# Bi (R-3m): mean nearest-neighbour distance against thickness of a film with (10-11) faces

At which thickness of a film with (10-11) faces does the mean nearest-neighbour distance of Bi (R-3m) reach 3.121 Å, to within 0.001 Å? Calculations with PBE in GPAW 26.7.0 answer this. Runs are possible only at 7.5, 11.3, 15.1 and 18.9 Å.

The search begins at 7.5 Å, which gives 3.123 Å.

15.1 Å comes next and gives 3.112 Å. The opening run, made at the end of the range, came out too high, which left only one direction to search.

With the target between the results at 7.5 Å and 15.1 Å, the run at 11.3 Å comes next and gives 3.121 Å.

That meets the target of 3.121 Å within the tolerance, so no further runs are needed.